Our goal is to find, among 8 crystals of space group R3m that contain tellurium, a crystal with a band gap of 1.483 eV, to within 0.050 eV. The band gap is calculated with HSE06 in VASP, one candidate at a time. The crystal structures were relaxed beforehand with PBE, and these calculations start from those structures.

The mean atomic mass is known for each crystal on the list:

| candidate | mean atomic mass (u) |
|---|---|
| MnCdTe2 | 106 |
| Cd7Te5Se2 | 113 |
| KScTeS | 61 |
| KLaTeS | 84 |
| ZnHgTeS | 106 |
| ZnCdTeSe | 96 |
| SrMgTeSe | 80 |
| KYTeS | 72 |

Earlier results give a useful rule for crystals of space group R3m that contain tellurium: where the mean atomic mass is higher, the band gap is mostly smaller. We let this guide the choice. We begin with KYTeS. The calculation gives 2.065 eV. The result exceeds the target, so a higher mean atomic mass is needed. KLaTeS has 84 u and gives 2.422 eV. With KLaTeS we actually got further from the target, which the rule of thumb didn't predict. Clearly the mean atomic mass doesn't decide everything. To bring the value down, I chose MnCdTe2, whose mean atomic mass is higher at 106 u. Its result was 1.492 eV. This result is close enough to 1.483 eV, which makes it the crystal we were after.